Which of the crystals that contain zinc has the wanted minimum direct gap

Among 13 crystals that contain zinc, we look for one whose minimum direct gap is 3.574 eV, to within 0.100 eV. Each candidate is calculated separately with HSE06, using the unnamed plane-wave code. Earlier calculations provide the formation energy of every candidate, which we collect here.

\begin{tabular}{lr}
\hline
candidate & formation energy (eV/atom) \\
\hline
TiZn2PbO6 (R3) & -1.75 \\
ScZnCuSe3 (Cm) & -1.06 \\
ZnInAsTe (R3m) & -0.48 \\
ZnAg2SiSe2S2 (C2) & -0.53 \\
ZnCu2SnSe3S (Cm) & -0.54 \\
ZnAg2GeSe2S2 (Fmm2) & -0.43 \\
TiZnO3 (R-3) & -2.54 \\
ZnGaAgSe3 (Cm) & -0.66 \\
ZnS (P3m1) & -0.97 \\
MgZn2P2 (P-3m1) & -0.47 \\
ZnP2 (Pna2\_1) & -0.32 \\
ZnGeP2 (I-42d) & -0.28 \\
MgZnS2 (P3m1) & -1.26 \\
\hline
\end{tabular}

Earlier results for crystals that contain zinc show that those with a higher formation energy mostly have a smaller minimum direct gap. We use this to guide the choice of candidates.

1. The calculation for ZnGaAgSe3 comes first and gives 1.096 eV.
2. Since the value is too low, the next candidate should have a lower formation energy. We take TiZnO3, with −2.54 eV/atom, which gives 4.886 eV.
3. The last two results give a linear estimate. The target should lie at a formation energy of about −1.89 eV/atom. Among those left, TiZn2PbO6 is closest at −1.75 eV/atom. It yields 3.492 eV.

Since this falls within the tolerance, this crystal is the answer, found after three runs.